# Adjusting the density of CdZnS2 (Ima2) by biaxial strain in the (100) plane

For CdZnS2 (Ima2), the task is to locate the biaxial strain in the (100) plane that gives a density of 4.56 g/cm³, with a tolerance of 0.01 g/cm³. The runs are done with r2SCAN in VASP 6.6.1. We cannot choose the setting freely, because runs are possible only at -4.5, -3, -1.5 and 0 %.

The first run, at −4.5 %, gives 4.70 g/cm³.

Our current result is too high. We know from physics that stretching a crystal usually lowers its density. This points to −1.5 % as the next setting, and the calculation gives 4.56 g/cm³. This is within the tolerance of the target, so the search ends here.